Which of 11 crystals that contain molybdenum has a formation energy of -0.96 eV/atom, within 0.03 eV/atom? The formation energy is calculated with RPA@r2SCAN in VASP, one candidate at a time. All structures used here come from an earlier relaxation with r2SCAN. The mean atomic mass of each candidate is already known and is listed below.

```
candidate,structure,mean atomic mass (u)
MoGe2,P6_222,80.4
MgMoN2,P6_3/mmc,37.1
Ti2NiMo,Heusler,62.6
Mo3As2P,R32,78.1
W3MoN4,P-6m2,87.9
WMo,Fd-3m,139.9
NbMo,Cmmm,94.4
MoAs,WC type,85.4
AlMo,Cmmm,61.5
VMo3,Fm-3m,84.7
Mg2CrMoN4,P-6m2,31.6
```

To choose among the candidates, we use what earlier results show for crystals that contain molybdenum: a higher mean atomic mass mostly comes with a higher formation energy.

We start with NbMo. Its formation energy comes out as -0.08 eV/atom.

That is above the target, so the next candidate has a lower mean atomic mass: MgMoN2, at 37.1 u. It gives -0.96 eV/atom.

Since this lies within the tolerance, the search ends with this crystal.